Our question is simple to state: what share of Sc replaced by In brings the mean nearest-neighbour distance of ScN (rock salt) to 2.2827 Å, to within 0.0050 Å? Calculations with PET-OMat-S in UPET 0.3.1 will tell us. Runs are available at 0, 25, 50, 75 and 100 % and at no other settings.

A first calculation at 75 % yields 2.3335 Å.

That is too high. With one run we cannot yet tell which way to go, so we try 50 % next and get 2.3030 Å.

A linear estimate from the last two runs points to about 33 %. The nearest setting available is 25 %, and there the result is 2.2856 Å.

That result is close enough to 2.2827 Å, and we can stop.

The runs described so far are summarised below, in the order in which they were done.

| share replaced (%) | mean nearest-neighbour distance (Å) |
|---|---|
| 75 | 2.3335 |
| 50 | 2.3030 |
| 25 | 2.2856 |